Among 9 films with (010) faces, which one has an ionisation energy close to 5.3 eV? We accept anything within 0.1 eV. Each run is an r2SCAN calculation in VASP. From earlier calculations, we already know the band gap of each candidate. Here they are.

| candidate | crystal structure | film | band gap (eV) |
|---|---|---|---|
| Cu2SiSe3(010) | Cc | 11.6 Å | 0.5 |
| Cd2Pb3Se5(010) | C2/m | 12.0 Å | 1.3 |
| Mg3ZnCd2Te6(010) | Cm | 6.8 Å | 2.3 |
| AlGaIn2Sb4(010) | Cm | 9.1 Å | 1.0 |
| Cd5Se2S3(010) | Cm | 8.4 Å | 2.0 |
| GaIn2AsP2(010) | Imm2 | 6.1 Å | 0.8 |
| AlGa3As3P(010) | Cm | 6.0 Å | 0.6 |
| ZnInAgTe3(010) | Cm | 4.5 Å | 1.8 |
| Cd3Se2S(010) | Cmc2_1 | 7.4 Å | 1.8 |

Here is a rule of thumb for films with (010) faces. When the band gap is larger, the ionisation energy is mostly higher, too. Earlier results support this, and we use it to choose.

Take Cd5Se2S3(010) first. It gives 6.1 eV. The result is too high, so the next band gap should be smaller. GaIn2AsP2(010) has 0.8 eV. It gives 5.1 eV. A linear estimate from the last two points says the band gap should be about 1.0 eV. The closest remaining candidate is AlGaIn2Sb4(010), with 1.0 eV. Its result is 4.9 eV. The result for AlGaIn2Sb4(010) moved away from the target. That goes against the rule of thumb. So the band gap is not all that matters. We fell short. So we pick ZnInAgTe3(010), which has a larger band gap of 1.8 eV. The result is 5.3 eV. This is close enough to 5.3 eV. So this crystal is the one we wanted.